# Finding the right biaxial strain in the (100) plane for a chosen mean nearest-neighbour distance in ZrHfNi8As4 (Cmmm)

The task is to find the biaxial strain in the (100) plane at which ZrHfNi8As4 (Cmmm) has a mean nearest-neighbour distance of 2.404 Å, within 0.002 Å, using r2SCAN calculations in VASP 6.6.1. The search is confined to -2, -1, 0, +1 and +2 %, as these are the only settings at which runs can be made.

To begin with, a calculation at 0 % yields 2.397 Å.

The result so far is too low, and physics points the way: stretching a crystal usually moves its atoms apart. Moving accordingly to +2 % gives 2.409 Å.

A linear estimate puts the target at about +1.2 %. With +1 % as the closest available setting, the calculation returns 2.404 Å.

With that, the target of 2.404 Å is met within the tolerance after three runs.